## Selecting from crystals that contain gallium by formation energy

This record asks which of 11 crystals that contain gallium has a formation energy of −1.54 eV/atom, to within 0.07 eV/atom. The formation energy is calculated for one candidate at a time with LAK in VASP. Known values of mean atomic mass for all candidates:

| candidate | mean atomic mass (u) |
|---|---|
| ScAl2Ga3N6 (P31m) | 32.7 |
| Al2GaB3Sb6 (P3m1) | 73.9 |
| Al3GaAs2P2 (Pm) | 45.3 |
| Al3Ga2Sb4As (Cm) | 78.2 |
| AlGa (CsCl type) | 48.4 |
| AlGa2B3N6 (P31m) | 23.6 |
| AlGaIn2Sb3As (Amm2) | 95.8 |
| GaIn4BN6 (P3) | 52.0 |
| Ga3In2As5 (Imm2) | 81.3 |
| Ga3InP4 (P-4m2) | 56.0 |
| ScGaO3 (R3m) | 32.5 |

Earlier results for crystals that contain gallium show that those with a higher mean atomic mass mostly have a higher formation energy, and this guided the choice of candidates. The search begins with AlGaIn2Sb3As, whose formation energy comes out at −0.31 eV/atom. To bring the value down, a candidate with a lower mean atomic mass is needed. Ga3InP4, whose mean atomic mass is 56.0 u, gives −0.53 eV/atom. As the result exceeds the target, the next candidate has a lower mean atomic mass. ScGaO3 (32.5 u) yields −2.75 eV/atom. Taking the last two results as points on a straight line places the target at a mean atomic mass near 45.3 u. With 45.3 u, Al3GaAs2P2 is the nearest remaining candidate. It gives −0.63 eV/atom. On a linear estimate the target corresponds to a mean atomic mass of about 39.8 u. Among those left, ScAl2Ga3N6 lies closest with 32.7 u. Its result is −1.17 eV/atom. The search was closed at this point. Its rule, together with the values found so far, narrows the mean atomic mass of the crystal sought to between 32.5 u and 32.7 u. None of the candidates still untried lies within that range, and the closest result remains ScAl2Ga3N6's, at −1.17 eV/atom.